Target: a refractive index of 1.538 (tolerance 0.010) for TiO2 (Fd-3m), to be reached by adjusting the share of Ti replaced by Ge. Method r2SCAN, code unnamed. The available settings are 0, 25, 50, 75 and 100 %, and runs at any other setting are not possible.

The search begins at 25 %, which gives 1.659. The value is too high, and a single point gives no direction. A second run at 50 % gives 1.586.

A straight line through the last two runs reaches the target at about 66 %. The nearest available setting is 75 %, which gives 1.544. This is within the tolerance, and the search ends after three runs.

The following table gives all runs in the order in which they were carried out.

```
share replaced (%)  long-wavelength refractive index
25                                             1.659
50                                             1.586
75                                             1.544
```